This search determines the pressure that brings the density of CuGe4Te2Se3 (I4mm) to 6.27 g/cm³, within 0.02 g/cm³. Calculations use PET-OMat-S and are performed in UPET 0.3.1. Runs are available only at the following settings: 0, 1, 2, 3 and 4 GPa.

At 0 GPa, the calculated value is 5.90 g/cm³. Because pressure raises the density, and the value obtained so far is too low, the search moves to 2 GPa. This run gives 6.16 g/cm³. The last two results, joined by a straight line, put the target near 2.8 GPa. The run is made at 3 GPa, the closest available setting, and gives 6.27 g/cm³. This meets the target within the tolerance, which concludes the search.